One at a time, candidates from 10 crystals that contain scandium are calculated with PET-MAD-S 1.6 in UPET 0.3.1, until one shows a mean nearest-neighbour distance of 2.647 Å within 0.030 Å.

The table below gives the mean atomic mass of every candidate, which is known in advance.

```
candidate	structure	mean atomic mass (u)
ScZrN2	R-3m	41.0
CsScCl3	cubic perovskite	56.8
Sc2SnSe4	I-4m2	74.9
Sc2InNi2	P4/mbm	64.4
YScGa2N4	P-42m	41.2
ScGa2InN4	Imma	44.4
ScAl2N3	Cmc2_1	23.5
YSc2Ga2N5	R-3m	38.8
Sc2AlIn2N5	Imm2	41.7
ScZn2Se3F	P-6m2	61.7
```

Earlier results for crystals that contain scandium show that those with a higher mean atomic mass mostly have a larger mean nearest-neighbour distance. This guides the choice of the next candidate. For the first candidate, YScGa2N4, the result is 2.038 Å. The result is below the target. The next candidate, Sc2SnSe4, has a higher mean atomic mass of 74.9 u and gives 2.678 Å. Too high, so Sc2InNi2 is tried next, with a lower mean atomic mass of 64.4 u. Its result is 2.637 Å. With this result the target is met, and the search among the crystals is complete.